Using LAMMPS with Stillinger-Weber, we calculate the volume per atom of 12 crystals of three elements one by one until one comes to 20.98 Å³, within 0.40 Å³.

The following table gives the known mean atomic mass for all candidates.

```
candidate,mean atomic mass (u)
Cd3HgS4 (P-4m2),83.3
CdZnS2 (P3m1),60.5
Zn3HgTe4 (Cm),113.4
Hg3SeS2 (I-4m2),124.1
CdHg2Se3 (Cm),125.1
Cd5Te4Se (R3m),115.1
HgZnTe2 (P3m1),130.3
Zn2CdTe3 (Cm),104.3
ZnCd2Te3 (I-4m2),112.2
Zn3SeS2 (I-4m2),56.5
Zn3Se2S (R3),64.4
Hg8Te7Se (Pmm2),161.1
```

In earlier results for crystals of three elements, the mean atomic mass and the volume per atom mostly rose together, with a higher mean atomic mass matching a larger volume per atom. This informs which candidate comes next.

Starting with Hg3SeS2, we obtain 26.09 Å³. Too high. The next choice is Cd3HgS4, whose mean atomic mass of 83.3 u is lower, and its result is 24.91 Å³. To bring the value down, the next candidate has a lower mean atomic mass. This is Zn3SeS2 at 56.5 u, giving 20.90 Å³. With this, the crystal that was looked for is found.